### Picking from crystals of space group Cmmm that contain nitrogen by density of states near the Fermi level

Which of these 12 crystals of space group Cmmm that contain nitrogen reaches a density of states near the Fermi level of 0.726 states/eV per atom within 0.010 states/eV per atom? Running them in turn with PBEsol in VASP.

Below is the mean nearest-neighbour distance for every candidate, taken from earlier calculations.

<table>
<tr><th>candidate</th><th>mean nearest-neighbour distance (Å)</th></tr>
<tr><td>Zr2HfNbN4</td><td>2.233</td></tr>
<tr><td>ZrHfN</td><td>2.225</td></tr>
<tr><td>Hf4CN</td><td>2.231</td></tr>
<tr><td>ZrNbMo2N4</td><td>2.172</td></tr>
<tr><td>Zr3NbN4</td><td>2.248</td></tr>
<tr><td>Zr4CN</td><td>2.266</td></tr>
<tr><td>Hf2TiTaN4</td><td>2.191</td></tr>
<tr><td>ZrV3N4</td><td>2.070</td></tr>
<tr><td>NbNF</td><td>2.039</td></tr>
<tr><td>Ti4CN</td><td>2.074</td></tr>
<tr><td>Zr3MoN4</td><td>2.237</td></tr>
<tr><td>Mn2Co2N</td><td>1.881</td></tr>
</table>

We pick using a trend seen before in crystals of space group Cmmm that contain nitrogen. Those with a larger mean nearest-neighbour distance mostly have a lower density of states near the Fermi level. The trend is not assumed beyond crystals of space group Cmmm that contain nitrogen.

1. First calculation, NbNF: 0.524 states/eV per atom.
2. Under target, so smaller mean nearest-neighbour distance next. Candidate Mn2Co2N, mean nearest-neighbour distance 1.881 Å. Result: 0.727 states/eV per atom.

So this crystal meets the target of 0.726 states/eV per atom. Search finished after two runs.